The task was to find the biaxial strain in the (010) plane at which the density of MgCd3Te4 (Cm) reached 5.314 g/cm³, within 0.010 g/cm³. This was determined with LDA calculations in CP2K. Only the settings -1.2, 0, +1.2 and +2.4 % were available for runs.

The starting point was 0 %. The result was 5.407 g/cm³. Because stretching a crystal usually lowers its density, and because the value so far was too high, the search continued with +1.2 %. This run gave 5.341 g/cm³. The step had not gone far enough. Going on to +2.4 % gave 5.273 g/cm³. The search ended without a match. +1.2 % and +2.4 % were adjacent settings whose results bracketed 5.314 g/cm³, yet both fell outside the tolerance. +1.2 % came closest at 5.341 g/cm³, and a straight line between the two results reached the target at roughly +1.7 %.